We are looking among 8 crystals that contain iron for one with a net spin moment per atom outside the frozen 4f shells of 0.942 μB, give or take 0.050 μB. Each candidate is calculated separately with PBE in VASP. The table shows the volume per atom of every candidate, taken from earlier calculations.

| candidate | structure | volume per atom (Å³) |
|---|---|---|
| PrFe4Ni5Sn2 | P4/mbm | 14.33 |
| SmTiFe5Co6 | Imm2 | 12.86 |
| DyFe10Si2 | Immm | 12.59 |
| ErLu2Fe | Pnma | 23.77 |
| Li12DyFe | Fm-3c | 19.37 |
| NdErFeAs2 | C2/m | 20.85 |
| ErAl8Fe2Au2 | Cmcm | 16.11 |
| Ho2Fe12P7 | P-6 | 11.99 |

In earlier results for crystals that contain iron, the net spin moment per atom outside the frozen 4f shells was mostly smaller where the volume per atom was larger. This tells us which candidate to try next.

First up is Li12DyFe, which gives 0.105 μB. Too low. We move to a smaller volume per atom and take PrFe4Ni5Sn2, with 14.33 Å³, which gives 0.927 μB. So this crystal is the one we were looking for.